### Finding the share of In replaced by Ga that gives InP (zinc blende) a target band gap

The goal is the share of In replaced by Ga that brings the band gap of InP (zinc blende) to 0.910 eV, within 0.040 eV. We calculate with WC in SIESTA 5.4.2. Before these calculations, we relax all crystal structures with PBEsol. Runs exist only at the following settings: 0, 25, 50, 75 and 100 %.

We start at 75 % and obtain 1.273 eV.

The result exceeds the target. To learn which way to move, we add a run at 100 % and get 1.512 eV.

That step points the wrong way, so we try 50 %, on the other side, and obtain 1.045 eV.

Drawing a straight line through the last two results, we expect the target at about 36 %. The run at 25 %, the nearest option, yields 0.919 eV.

This value falls within the tolerance of the target, so the search ends here after four runs.

The following table records all runs from this section in the order they ran.

| share replaced (%) | band gap (eV) |
|---|---|
| 75 | 1.273 |
| 100 | 1.512 |
| 50 | 1.045 |
| 25 | 0.919 |